The search covers 9 crystals that contain gallium. The goal is a band gap of 1.5 eV within 0.2 eV, calculated for each candidate in turn with r2SCAN in the unnamed plane-wave code. All calculations use geometries relaxed beforehand with PBE. For each candidate you already know the mean atomic mass, as listed here.

```
candidate      structure  mean atomic mass (u)
ZrGa2WO8            Amm2                 45.21
Zn2Ga2CdO6           R3m                 43.51
Al3Ga3Co2Pt2          Pm                 79.81
Ga5AsP4              R3m                 54.74
AlGa2In2As2P3         Cm                 63.88
TiAl2GaSb4         P-4m2                 82.32
Al3Ga3CoNiPt2         Pm                 79.79
LaSc2GaO6             R3                 39.45
YGaIn2O6              R3                 48.43
```

The choice follows a trend from earlier results for crystals that contain gallium. Where the mean atomic mass is higher, the band gap is mostly smaller.

The first candidate is YGaIn2O6, and its band gap comes out as 2.6 eV.

To bring the value down, you take Ga5AsP4, with a higher mean atomic mass (54.74 u), and obtain 1.6 eV.

That matches the target of 1.5 eV, and the search ends after two runs.